The question is which of 10 crystals of three elements has a maximum zone-centre phonon frequency without LO shift of 895.1 cm⁻¹, within 30.0 cm⁻¹. The maximum zone-centre phonon frequency without LO shift is calculated for one candidate at a time with SevenNet-0+D3(BJ) in SevenNet. For each candidate, the mean nearest-neighbour distance is known from previous calculations and is shown below.

```json
[
  {"candidate": "ZnSnO2 (Imma)", "mean nearest-neighbour distance (Å)": 2.081},
  {"candidate": "ScIn3O6 (R3)", "mean nearest-neighbour distance (Å)": 2.116},
  {"candidate": "MgNb2O6 (P2/c)", "mean nearest-neighbour distance (Å)": 1.904},
  {"candidate": "Sc2I3Br3 (R3)", "mean nearest-neighbour distance (Å)": 2.734},
  {"candidate": "TiSiO4 (F-43m)", "mean nearest-neighbour distance (Å)": 1.658},
  {"candidate": "V4Cu2O11 (C2/m)", "mean nearest-neighbour distance (Å)": 1.772},
  {"candidate": "In2AsP (R3m)", "mean nearest-neighbour distance (Å)": 2.567},
  {"candidate": "Ga3As2P (I-4m2)", "mean nearest-neighbour distance (Å)": 2.410},
  {"candidate": "LuVO4 (I4_1/amd)", "mean nearest-neighbour distance (Å)": 1.816},
  {"candidate": "CaPbF4 (P4/nmm)", "mean nearest-neighbour distance (Å)": 2.301}
]
```

For crystals of three elements, earlier results show that the maximum zone-centre phonon frequency without LO shift is mostly lower where the mean nearest-neighbour distance is larger, so the search follows that trend.

The search begins with CaPbF4, for which the maximum zone-centre phonon frequency without LO shift is 436.1 cm⁻¹.

Being too low, this calls for a candidate with a mean nearest-neighbour distance that is smaller. V4Cu2O11, at 1.772 Å, gives 952.0 cm⁻¹.

The last two results, joined by a straight line, suggest a mean nearest-neighbour distance of about 1.830 Å. That makes LuVO4 the next choice, with 1.816 Å, and it returns 887.7 cm⁻¹.

Since this meets the target value 895.1 cm⁻¹, the search is finished.